### Screening crystals that contain aluminium by formation energy

Our target is a formation energy of -0.545 eV/atom, with a tolerance of 0.090 eV/atom, somewhere among 10 crystals that contain aluminium. We calculate the candidates one by one with PW91 in GPAW 26.7.0.

Earlier calculations have already provided the mean nearest-neighbour distance of these candidates. They are listed here.

| candidate | structure | mean nearest-neighbour distance (Å) |
|---|---|---|
| VAl3 | I4/mmm | 2.6675 |
| AlGa2P3 | P3m1 | 2.3896 |
| GaAlSb2 | P-4m2 | 2.6883 |
| LuAl3 | Cu3Au type | 2.9647 |
| Al2SbAs | Pmn2_1 | 2.5301 |
| Al2GaSb2As | I-4m2 | 2.5985 |
| ScAlO3 | R3c | 1.9280 |
| ScAlIn2O6 | P4/mmm | 2.0519 |
| AlGaO3 | Cm | 1.8570 |
| Al3As2N | I-4m2 | 2.2321 |

Among crystals that contain aluminium, a larger mean nearest-neighbour distance has mostly gone with a higher formation energy in earlier results, and the search uses this to choose the next candidate.

Our first calculation, for GaAlSb2, gives a formation energy of -0.194 eV/atom.

That is too high, so the next candidate has a smaller mean nearest-neighbour distance: Al2SbAs, with 2.5301 Å. It gives -0.349 eV/atom.

A linear estimate based on the last two results points to a mean nearest-neighbour distance of about 2.3301 Å. The nearest candidate still available is AlGa2P3, with 2.3896 Å. It gives -0.508 eV/atom.

Its result is within the tolerance, so the search stops here with this crystal as the answer.